We search 10 crystals that contain nitrogen for a Debye temperature of 359 K, within 20 K, calculating one candidate at a time with PBE in CP2K. The following list gives the known mean atomic mass for all candidates.

| candidate | mean atomic mass (u) |
|---|---|
| Al3RhN (Pm-3m) | 39.6 |
| GaN (zinc blende) | 41.9 |
| TaNbN2 (Imm2) | 75.5 |
| InN (zinc blende) | 64.4 |
| Ti2N2O (Cmc2_1) | 27.9 |
| Zr2N2O (I4/mmm) | 45.3 |
| AlN (zinc blende) | 20.5 |
| BN (zinc blende) | 12.4 |
| ScInN2 (P-4m2) | 46.9 |
| B3AsPN (P3m1) | 25.4 |

Within crystals that contain nitrogen, those with a higher mean atomic mass have in earlier results mostly shown a lower Debye temperature, so the mean atomic mass serves as a guide when choosing among the candidates.

We start with AlN and obtain a Debye temperature of 926 K. Since the result is above the target, we turn to a crystal with a higher mean atomic mass, namely Zr2N2O (45.3 u). It gives 391 K. Taking the last two results as points on a straight line places the target at a mean atomic mass near 46.8 u. With 46.9 u, ScInN2 is the nearest remaining candidate. It gives 397 K. With ScInN2, the value moved away from the target instead of towards it, which shows that the mean atomic mass is not the only factor. We continue the search. Since the result is above the target, we turn to a crystal with a higher mean atomic mass, namely InN (64.4 u). It gives 367 K. This crystal satisfies the target of 359 K, which ends the search.